### On the strain along [001] under uniaxial stress required for a given transverse strain of Ga4Sb3As (P-43m)

At what strain along [001] under uniaxial stress does the transverse strain of Ga4Sb3As (P-43m) reach 0.355 %, to within 0.060 %? This question is addressed here by calculations with PBEsol in GPAW. The set of settings at which calculations were possible is limited to -2, -1, +1 and +2 %.

The starting point is +1 %, for which the calculation returns −0.316 %. The value obtained so far is too low. Since a crystal that is stretched in one direction usually shrinks across it, the next run uses −2 %, which gives 0.663 %. The last two results, joined by a straight line, indicate a setting of about −1.1 %. The next run uses the closest available value, −1 %, and gives 0.327 %. Since this agrees with the target of 0.355 % to within the tolerance, the search concludes after three runs.